### A search over the share of Ta replaced by Sn for a wanted lattice parameter b of Ta2O5 (Cmmm)

The aim of this experiment is to find the share of Ta replaced by Sn at which Ta2O5 (Cmmm) has a lattice parameter b of 13.166 Å, with a tolerance of 0.005 Å. The runs use PET-OMat-S in UPET 0.3.1. Calculations are available only at the following settings: 0, 8.33, 12.5 and 25 %.

We begin at 8.33 %, which yields 13.179 Å.

The value is too high so far. To learn how it responds, the next run is at 12.5 %, giving 13.194 Å.

Since the step led away from the target, the direction is reversed and 0 % is tried. It yields 13.167 Å.

This value satisfies the tolerance, so the protocol stops at this point.